To identify which of 14 crystals that contain nitrogen has a formation energy of 0.3528 eV/atom within 0.0800 eV/atom, we calculate the candidates one at a time with r2SCAN+D3(BJ) in the unnamed plane-wave code.

For each candidate, the mean nearest-neighbour distance is known from earlier calculations and appears in the table below.

| candidate | structure | mean nearest-neighbour distance (Å) |
|---|---|---|
| AgC2N3 | Cmcm | 1.333 |
| TiMoN | I4_1md | 2.060 |
| MoN | P6_3mc | 2.135 |
| LiC2N3 | Cmcm | 1.358 |
| YSc2AlN4 | I4/mmm | 2.136 |
| Sc4C3N | Pm-3m | 2.307 |
| Hf2TiNbN2 | Amm2 | 2.122 |
| ZrMoN2 | P-3m1 | 2.216 |
| InN | R3m | 2.157 |
| GaBSbN | P-6m2 | 2.009 |
| GaBPN | P-6m2 | 1.839 |
| ZnSnN2 | P-6m2 | 1.978 |
| SiC3N4 | Pm | 1.487 |
| Sc3In2N5 | I4/mmm | 2.236 |

Earlier results for crystals that contain nitrogen show that those with a larger mean nearest-neighbour distance mostly have a lower formation energy, and this trend guides the choice among the candidates.

1. Starting with LiC2N3, we find a formation energy of −0.1642 eV/atom.
2. Being below the target, this points to a crystal with a smaller mean nearest-neighbour distance, and AgC2N3, at 1.333 Å, yields 0.3615 eV/atom.

The result identifies this crystal as the one sought.